Which of 10 crystals that contain zinc has a volume per atom of 10.216 Å³, within 0.500 Å³? The volume per atom is calculated for one candidate at a time with optB88-vdW in SIESTA.

Known values of mean atomic mass for all candidates:

| candidate | structure | mean atomic mass (u) |
|---|---|---|
| Mg3ZnO4 | C2/m | 25 |
| ZnCl2 | R-3m | 45 |
| LuZn | CsCl type | 120 |
| Zn2InPN4 | I-4 | 42 |
| MgZnS2 | P-4m2 | 38 |
| Zn2CdGeO4 | Pm | 47 |
| Zn4Se3S | R3m | 66 |
| TiZn2GeO6 | R3 | 35 |
| ZnHgSeS | R3m | 94 |
| MnZn | CsCl type | 60 |

Earlier calculations on crystals that contain zinc show mean atomic masses and volumes per atom rising mostly together: a higher mean atomic mass tends to come with a larger volume per atom. The search relies on this.

The search starts with ZnHgSeS, which yields 24.461 Å³. The result lies above the target. A crystal with a lower mean atomic mass comes next, Mg3ZnO4 (25 u), and gives 9.728 Å³. The result meets the target, so this crystal ends the search.